We search 12 crystals of three elements for a minimum direct gap of 1.09 eV, within 0.10 eV. Each candidate is calculated in turn with LDA in GPAW. All structures were first relaxed with PBEsol. The calculations here used those structures.

Each candidate is listed below with its known mean atomic mass.

```
candidate         mean atomic mass (u)
HfTi2O6 (C2)                        41
LuScO3 (P3m1)                       54
Lu2Zr2O7 (Fd-3m)                    59
BaMoS4 (I4_1/a)                     60
ZrTiO4 (P-4m2)                      34
Ga3AsP2 (Cmc2_1)                    58
Sc2GaN3 (P-3m1)                     34
Bi2SeO2 (I4/mmm)                   106
TiGe2O6 (C2)                        32
ZrTiO4 (Cmmm)                       34
CaGeN2 (I-42d)                      35
TiZnO3 (R-3)                        32
```

Earlier work on crystals of three elements shows a trend. A higher mean atomic mass mostly comes with a smaller minimum direct gap. The next candidate is chosen with this in mind.

1. The search begins with ZrTiO4 (P-4m2), which gives a minimum direct gap of 2.40 eV.
2. The result is too high. We turn to a higher mean atomic mass and choose BaMoS4 (60 u). It yields 0.97 eV.
3. The last two results suggest, on a straight line, a mean atomic mass of about 58 u. So Ga3AsP2 comes next, with 58 u. It gives 1.04 eV.

This is the crystal that was sought.